The task is to find, among 10 crystals that contain indium, a crystal whose estimated Vickers hardness is 5.0 GPa to within 0.3 GPa. The estimated Vickers hardness is computed with SevenNet-l3i5+D3(BJ) in SevenNet 0.13.0, one crystal after another. Previous calculations have already given the volume per atom of all candidates, summarised below.

| candidate | volume per atom (Å³) |
|---|---|
| AlIn3Sb4 (Cm) | 33.5 |
| Ga2InAs3 (P6_3mc) | 24.8 |
| Al5Ga2InSb4As4 (P1) | 26.9 |
| AlGaIn2Sb4 (Cm) | 31.7 |
| GaIn5Sb6 (Cm) | 34.0 |
| GaInN2 (P3m1) | 13.6 |
| AlGaIn6N8 (Pm) | 14.5 |
| Ga2InP3 (P6_3mc) | 21.9 |
| AlGa2InSbAs3 (Cm) | 25.9 |
| AlIn2N3 (P3m1) | 13.9 |

Previous results for crystals that contain indium indicate that the estimated Vickers hardness is mostly lower when the volume per atom is larger. That helps us choose among the candidates. Starting with AlIn2N3, we find an estimated Vickers hardness of 8.9 GPa. That is too high, so the next candidate has a larger volume per atom: Ga2InAs3, with 24.8 Å³. It gives 3.8 GPa. From the last two results, a linear estimate gives a volume per atom of about 22.2 Å³. Among the crystals not yet calculated, Ga2InP3 is closest with 21.9 Å³. Its result is 5.0 GPa. This is the crystal that meets the target of 5.0 GPa, so the search is complete.